Tuning the Young's modulus of Al3GaSb4 (P-43m) by share of Sb replaced by As

At which share of Sb replaced by As does the Young's modulus of Al3GaSb4 (P-43m) reach 85.5 GPa, within 1.0 GPa? Calculations with PBEsol in VASP answer this. Calculations can be done at 0, 25, 50, 75 and 100 % and at no other setting.

A first calculation at 75 % yields 93.1 GPa. The result exceeds the target, and a single run gives no direction. A second run at 25 % yields 79.7 GPa. A straight line through the two latest results crosses the target near 47 %. The closest available setting is 50 %, and it yields 85.6 GPa. With this value the target of 85.5 GPa is met, and no further run is needed.

The following table gives each of these runs in order of execution.

```
share replaced (%)  Young's modulus (GPa)
75                                   93.1
25                                   79.7
50                                   85.6
```